## Finding the strain along [001] under uniaxial stress at which TiN (rock salt) reaches a target Fermi velocity

The aim was to find the strain along [001] under uniaxial stress that brings the Fermi velocity of TiN (rock salt) to 7.345 ×10⁵ m/s, within a tolerance of 0.010 ×10⁵ m/s, on the basis of PBE calculations carried out in FLEUR MaX-R8.1. The geometries were taken from earlier relaxations performed with PBEsol. Runs can be carried out only at -2, -1, 0, +1 and +2 %, with no intermediate settings.

We began at 0 %, which yields 7.290 ×10⁵ m/s. The result lies below the target. Because the direction of change is not yet known, a second run at +2 % was performed, which gives 7.156 ×10⁵ m/s. From a straight line through the last two points, the target should lie at roughly −0.8 %. The run at −1 %, the nearest setting available, yields 7.340 ×10⁵ m/s. The result lies close enough to 7.345 ×10⁵ m/s to fall within the tolerance, and no further runs are needed.